At what pressure does the minimum optical phonon frequency of ScBO3 (R-3c) come to 173.73 cm⁻¹ (within 0.50 cm⁻¹)? To find out, we ran PBE calculations in VASP. Runs can only be done at the following settings: 0, 1.5, 3 and 6 GPa.

Starting at 0 GPa, we get 182.81 cm⁻¹. The first run already used the setting at one end of the range, and the result came out too high. That leaves only the settings on one side, so the next run uses 1.5 GPa, which gives 180.68 cm⁻¹. A straight line through the last two runs reaches the target at about 6.4 GPa. The nearest available setting is 6 GPa, which gives 173.62 cm⁻¹. This falls inside the tolerance, so the search is finished.

For reference, this is the full list of runs, oldest first:

```
pressure (GPa)  min. optical phonon at Γ (cm⁻¹)
0                                        182.81
1.5                                      180.68
6                                        173.62
```